## Target lattice parameter c for SiGe3O8 (C2): search over share of Ge replaced by Sn

At which share of Ge replaced by Sn does the lattice parameter c of SiGe3O8 (C2) come to 7.9824 Å, within 0.0400 Å? Calculations with SevenNet-0 in SevenNet 0.13.0 are used to answer this. Runs can be performed at 0, 33.3, 66.7 and 100 %, and at no other setting.

The first run, at 33.3 %, gives 7.4499 Å. Being too low, and with the direction not yet known from one run, the result calls for a second run at 100 %. This gives 7.9955 Å.

The result agrees with the target of 7.9824 Å within the tolerance, so no further runs were made. An interpolation between runs places exactly 7.9824 Å at about 98.4 %.